Finding the pressure at which TcN (Pm-3m) reaches a chosen lattice parameter a

This part asks at which pressure the lattice parameter a of TcN (Pm-3m) comes to 4.0317 Å, with a tolerance of 0.0010 Å. To answer this, calculations were run with PBE in VASP 6.6.1. Calculations can only be carried out at the following settings: 0, 1.5, 3 and 6 GPa.

The search starts at 1.5 GPa, where the result is 4.0253 Å.

Because pressure usually shortens the lattice parameters, and the value at this point is too low, it makes sense to move to 0 GPa. This run gave 4.0314 Å. This is within the tolerance of the target, so the search ends here.